Which of 8 films that contain selenium has an electron affinity of 3.62 eV, within 0.01 eV? We calculate the electron affinity one candidate at a time with BEEF-vdW in VASP. Structural relaxation was done separately, with HSE06.

The table below lists the band gap for every candidate, taken from earlier calculations.

| candidate | crystal structure | film | band gap (eV) |
|---|---|---|---|
| InHgPSe(11-20) | R3m | 8.4 Å | 1.0 |
| Ba2HfSe4(100) | I4/mmm | 12.8 Å | 0.8 |
| Mg2Cd3Te3Se2(010) | Cm | 4.5 Å | 2.3 |
| Sr5TeSe4(001) | I4/m | 12.6 Å | 2.3 |
| SnPb4TeSe4(010) | R3m | 8.7 Å | 0.9 |
| Pb2TeSe(010) | C2/m | 4.4 Å | 1.3 |
| SrAlGaSe4(101) | P4/nbm | 4.8 Å | 2.2 |
| Zn4CdTe4Se(100) | Imm2 | 6.4 Å | 1.7 |

In earlier results for films that contain selenium, candidates with a larger band gap were mostly those with a smaller electron affinity. This informs which one we try next.

We start with Zn4CdTe4Se(100), which gives 3.90 eV. To bring the value down, the search moves to a larger band gap and takes SrAlGaSe4(101) (2.2 eV), which gives 3.62 eV. That matches the target of 3.62 eV, so this is the crystal sought.